**A screen of crystals of the CsCl type for a chosen maximum zone-centre phonon frequency without LO shift**

The search covers 10 crystals of the CsCl type. Target: a maximum zone-centre phonon frequency without LO shift of 162.07 cm⁻¹, within 9.00 cm⁻¹. Each run is one LDA calculation in VASP for one candidate. The mean atomic mass is already known for each candidate. The table lists it.

| candidate | mean atomic mass (u) |
|---|---|
| TmCd | 141 |
| GdAg | 133 |
| TmZn | 117 |
| TmHg | 185 |
| ZrCu | 77 |
| ScCu | 54 |
| AlRu | 64 |
| BePd | 58 |
| MgPd | 65 |
| CsCl | 84 |

Earlier results for crystals of the CsCl type give a useful rule. A higher mean atomic mass mostly comes with a lower maximum zone-centre phonon frequency without LO shift. So the mean atomic mass guides the choice. The first candidate is TmCd. Its maximum zone-centre phonon frequency without LO shift comes out at 114.26 cm⁻¹. Too low. We move to a lower mean atomic mass and pick TmZn, whose mean atomic mass is 117 u. This gives 145.67 cm⁻¹. The result is below the target. Next: a crystal with a lower mean atomic mass, namely CsCl (84 u). Result: 111.67 cm⁻¹. For CsCl, the value moved the wrong way. The mean atomic mass alone does not decide the result. We continue. Since the result is too low, we choose a crystal with a lower mean atomic mass. This is AlRu, at 64 u. Its result is 327.13 cm⁻¹. A straight line through the last two results reaches the target at a mean atomic mass near 79 u. The closest candidate still left is ZrCu (77 u), which gives 162.60 cm⁻¹. This crystal meets the target of 162.07 cm⁻¹. The search ends after five runs.